Using tblite with GFN1-xTB, runs for BN (P6_3/mmc) at different values of strain along [1-100] under uniaxial stress are made until the transverse strain comes within 0.030 % of −0.095 %. Runs can be done at -1.5, -0.75, +0.75 and +1.5 % only.

Run 1, at −0.75 %, comes out at 0.169 %. With the value too high and the fact that a crystal that is stretched in one direction usually shrinks across it, +0.75 % is the next setting to run. It yields −0.103 %. That is within tolerance, so the search stops here.